**Matching a required minimum direct gap among sheets that contain tin**

Which of 14 sheets that contain tin has a minimum direct gap of 1.141 eV, within 0.050 eV? The minimum direct gap is calculated with PBEsol in GPAW 26.7.0, one candidate at a time.

The mean nearest-neighbour distance of each candidate is known from earlier calculations and is listed below.

```
candidate   mean nearest-neighbour distance (Å)
SnS                                        2.56
CdSnAs2S6                                  2.30
BaSn3O4                                    2.19
TiSnSe2S2                                  2.49
ZrTiSnSe6                                  2.59
GeSnS4                                     2.45
ZrSn2S6                                    2.55
SnPbSeS                                    2.65
Pt3SnS8                                    2.40
Ge5SnSe3O3                                 2.09
Pt3SnSe8                                   2.52
ZrTiSn2Se8                                 2.60
GeSnSb4S8                                  2.66
HfMoSnS6                                   2.45
```

Among sheets that contain tin, a larger mean nearest-neighbour distance has mostly gone with a smaller minimum direct gap in earlier results, and the search uses this as a guide. Starting with Ge5SnSe3O3, the result is 1.712 eV. To lower the result, a crystal with a larger mean nearest-neighbour distance is taken: CdSnAs2S6 (2.30 Å). Its result is 1.414 eV. The last two results, joined by a straight line, call for a mean nearest-neighbour distance near 2.49 Å. Among those left, TiSnSe2S2 (2.49 Å) is closest. It gives 0.987 eV. A straight line through the last two results puts the target at a mean nearest-neighbour distance of about 2.42 Å. Of the crystals left, Pt3SnS8 comes nearest (2.40 Å) and gives 1.643 eV. Too high, so the search moves to a larger mean nearest-neighbour distance. The choice is GeSnS4, with 2.45 Å, which gives 1.125 eV. This crystal meets the target of 1.141 eV within the tolerance and is the one that was looked for.